Among 11 crystals that contain tantalum, one with a density of states near the Fermi level of 0.479 states/eV per atom, within 0.020 states/eV per atom, is sought. Calculations use HSE06 in the unnamed plane-wave code, one candidate per run. The geometries used here come from an earlier relaxation with r2SCAN. For guidance, the already known mean atomic mass of the candidates is tabulated below.

| candidate | structure | mean atomic mass (u) |
|---|---|---|
| TaPt6Mo | P-6m2 | 180.92 |
| Ta2NbW5 | I4/mmm | 171.75 |
| TaWMoAs3 | R3 | 114.25 |
| TaW | Fd-3m | 182.39 |
| TaSn2 | I4/mcm | 139.46 |
| TaSiSb | P4/nmm | 110.27 |
| TaWMo2As4 | Pmm2 | 107.05 |
| ZrTaMoSi6 | P2 | 59.63 |
| TaIr2Mo5 | P-4m2 | 130.64 |
| TaWCN | Pmm2 | 97.70 |
| Ta3B2 | P4/mbm | 112.89 |

Among crystals that contain tantalum, mean atomic mass and density of states near the Fermi level mostly rise together in earlier results: a higher mean atomic mass goes with a higher density of states near the Fermi level. The search uses this. The search starts with TaWMo2As4, which gives 0.389 states/eV per atom. The last value is too low. Moving to a higher mean atomic mass, the next candidate is TaIr2Mo5, with 130.64 u. It gives 0.767 states/eV per atom. Joining the last two results by a straight line gives a mean atomic mass of roughly 112.67 u for the target. The closest candidate left is Ta3B2, with 112.89 u. It gives 0.212 states/eV per atom. From a straight line through the two latest results, the target corresponds to a mean atomic mass of about 121.43 u. The next candidate is TaWMoAs3, at 114.25 u, with a result of 0.479 states/eV per atom. This crystal is the one sought. The search is complete.